The question was at which biaxial strain in the (100) plane the minimum direct gap of Mg2AlCuSe4 (I-42m) reached 2.597 eV, within 0.009 eV. We answered it with HSE06 calculations in the unnamed code. The answer had to come from runs at -3, -1.5, 0, +1.5 and +3 %. Those were the only settings allowed.

The search began at 0 %, which gave 2.715 eV. The value lay above the target. One run could not tell us which way to move. At -3 %, we got 2.773 eV. The step led away from the target. On the other side, at +3 %, we got 2.598 eV. The target was 2.597 eV, and this result fell within the tolerance. The search ended.